**Workflow record: strain normal to the plane of ZrTiV2N4 (P2/m) controlled by biaxial strain in the (001) plane**

This search looked for the biaxial strain in the (001) plane that brought the strain normal to the plane of ZrTiV2N4 (P2/m) to 1.2 %, with a tolerance of 0.3 %, using MACE-MPA-0 in MACE 0.3.16. The workflow allowed runs at -2.4, -1.2, +1.2 and +2.4 % and at no other settings.

The first run, at +2.4 %, gave −2.4 %.

At this point the result was too low. It is known that a crystal that is stretched in a plane usually gets thinner across it. The search therefore moved to −1.2 %, which gave 1.3 %. With the result within the tolerance around the target of 1.2 %, the search was complete after two runs.